### Searching crystals that contain germanium for a chosen density

One by one, 14 crystals that contain germanium are calculated with PET-OMat-S in UPET 0.3.1, with the goal of finding a density of 5.4 g/cm³ within 0.3 g/cm³.

The table below lists the mean atomic mass of each candidate, which is already known.

```
candidate       structure  mean atomic mass (u)
CaGe                 Cmcm                  56.4
HfGe2                Cmcm                 107.9
PdGe             P6_3/mmc                  89.5
ZrHfSi3Ge              C2                  71.1
Ge3Se2S            I4/mmm                  68.0
Ta3NbGe4Bi2Sb2       I4mm                 132.3
Si4GeSnC4            P3m1                  35.2
TiPt7Si5Ge3            Pm                 110.7
VCo2Ir2Ge           P-6m2                 104.3
NiPt3SiGe3             Pm                 111.2
Si2Ge2SnC            Imm2                  55.4
W2Si3Ge              Amm2                  87.4
Co3SiGe             P-6m2                  55.5
Ni3SiGe              Cmcm                  55.4
```

Within crystals that contain germanium, earlier results link a higher mean atomic mass to a higher density in most cases, which offers a guide for the search.

Starting with Si2Ge2SnC, we obtain a density of 4.7 g/cm³. As the value is too low, the next candidate should have a higher mean atomic mass. For Ge3Se2S, with 68.0 u, the calculation gives 5.2 g/cm³. The search thus ends with this crystal, which matches the target of 5.4 g/cm³ within the tolerance. In total it took two runs.